The task is to find, among 10 barium-doped crystals, a crystal whose substitution energy is -1.3 eV within 0.2 eV. I run PET-OMat-S in UPET 0.3.1 for one candidate after another.

From earlier calculations I already know the change in volume per atom of every candidate:

\begin{tabular}{lrrr}
\hline
candidate & crystal structure & defect & change in volume (\%) \\
\hline
CeCo2Si2 & I4/mmm & Ba-doped, cell of 25 atoms & 3.397 \\
Ac3In & P6\_3/mmc & Ba-doped, cell of 24 atoms & 1.022 \\
LaYO3 & R32 & Ba-doped, cell of 30 atoms & 3.293 \\
K4ZnAsP & R3m & Ba-doped, cell of 28 atoms & 0.424 \\
KCuH3 & I4/mcm & Ba-doped, cell of 40 atoms & 0.702 \\
La2TiZnO6 & R-3 & Ba-doped, cell of 30 atoms & 1.564 \\
SrCaTi2O6 & I-42m & Ba-doped, cell of 40 atoms & 1.111 \\
SrAl4 & I4/mmm & Ba-doped, cell of 25 atoms & 1.292 \\
KNaTiF6 & F-43m & Ba-doped, cell of 36 atoms & 0.408 \\
CsCdF3 & R-3m & Ba-doped, +3\% biaxial strain in the (111) plane, cell of 40 atoms & -0.369 \\
\hline
\end{tabular}

Earlier results for barium-doped crystals show that those with a larger change in volume per atom mostly have a higher substitution energy. I use this to choose the next candidate. I begin the search with Ba-doped CsCdF3 and obtain -2.4 eV. Since the value is too low, I move to Ba-doped KNaTiF6, whose change in volume per atom is larger at 0.408 %. The result is -1.7 eV. A straight line through the last two results puts the target at a change in volume per atom of about 0.852 %. Of the candidates left, Ba-doped KCuH3 comes nearest (0.702 %), and it gives -1.4 eV. This is the crystal I was looking for, so the search ends after three runs.